This experiment searches 12 crystals that contain caesium for a band gap of 5.31 eV, with a tolerance of 0.20 eV. The band gap of each candidate is obtained separately with HSE06@PBE in GPAW. Geometries were taken from a prior relaxation with LDA.

For each candidate the mean atomic mass is known in advance. The table gives these values.

```
candidate    structure  mean atomic mass (u)
CsSbF6             R-3                 46.08
Cs2RbTaO8        I-42m                 55.02
Cs2Nb2I3Br3       Amm2                107.20
Cs2LiBiCl6      P4/mmm                 69.44
Cs2Cd3SN2       P6/mmm                 82.89
Cs5SeCl3         P-62m                 94.43
Cs4WSO6             P3                 70.29
CsHgSbS3        Cmc2_1                 91.91
CsK3Cl4          Im-3m                 49.00
Cs2ZnS2           Ibam                 79.06
CsGaF4           I-4m2                 46.44
Cs2InTlF6        Fm-3m                 69.90
```

Within crystals that contain caesium, the mean atomic mass and the band gap have so far tended to move in opposite directions, those with a higher mean atomic mass mostly having a smaller band gap. This informs the selection.

The first candidate is CsSbF6, and its band gap comes out at 7.69 eV. Since the value lies above the target, Cs2LiBiCl6 is chosen for its higher mean atomic mass of 69.44 u. Its result is 2.05 eV. Joining the two latest results by a straight line places the target near a mean atomic mass of 55.94 u. Cs2RbTaO8, with 55.02 u, is the nearest remaining candidate and yields 5.90 eV. Search concluded without a match. On the results so far and the selection rule, the sought crystal should have a mean atomic mass between 55.02 u and 69.44 u, yet none of the remaining candidates falls within that interval. The closest value obtained was that of Cs2RbTaO8, at 5.90 eV.